Search over biaxial strain in the (001) plane for the effective electron mass of CaCu2O4 (I4_1/a)

Target: an effective electron mass of 2.3 mₑ for CaCu2O4 (I4_1/a), to within 0.1 mₑ. Variable: biaxial strain in the (001) plane. Calculations: PBEsol, VASP 6.6.1. Calculations are available only at -4.5, -3, -1.5 and 0 %.

An initial calculation at -3 % gives 2.5 mₑ. The result lies above the target. To find out which way the value moves, a run at -1.5 % is made, giving 2.7 mₑ. A straight line through the last two runs reaches the target at about -4.5 %. The nearest available setting is -4.5 %, which gives 2.3 mₑ. The deviation from the target 2.3 mₑ is within the tolerance, so the search stops here.